Suppose a formation energy of -0.5762 eV/atom is required, within 0.1000 eV/atom. Which of 14 crystals that contain magnesium provides it? We calculate candidates one at a time, using VASP 6.6.1 with r2SCAN.

Before starting, we collect the volume per atom of each candidate from earlier calculations in a table.

| candidate | structure | volume per atom (Å³) |
|---|---|---|
| Mg5Cd | P-62m | 21.669 |
| Mg3CoF8 | C2/m | 10.940 |
| Mg2SeS | Pmmn | 18.940 |
| CaMg3O4 | Pm-3m | 10.642 |
| MgZnO2 | Imma | 9.518 |
| Mg2Ag4GeSnSe8 | C2 | 26.563 |
| MgCd3O4 | P3m1 | 15.341 |
| MgIn2O4 | I4/mmm | 11.468 |
| MgZnCdHgTe4 | Aem2 | 33.131 |
| Mg14CdSb | P-6m2 | 22.204 |
| MgZn4S5 | I-4 | 20.156 |
| Li3MgGa4 | P-4m2 | 16.148 |
| Mg3Zn3TeSe3S2 | Pm | 24.242 |
| Mg3HgTe2S2 | P3m1 | 28.345 |

Among crystals that contain magnesium, earlier results show that the formation energy is mostly higher where the volume per atom is larger. This rule guides the search.

A first calculation on MgIn2O4 returns -1.7359 eV/atom. As the value falls short of the target, the next candidate should have a larger volume per atom. This is MgZn4S5, at 20.156 Å³, which gives -1.1111 eV/atom. A straight line through the last two results puts the target at a volume per atom of about 27.594 Å³. Of the remaining candidates, Mg3HgTe2S2 (28.345 Å³) comes nearest and gives -1.0239 eV/atom. Too low, then. Next is MgZnCdHgTe4, whose volume per atom of 33.131 Å³ is larger, and it yields -0.5857 eV/atom. This is the crystal we were looking for, so the search ends.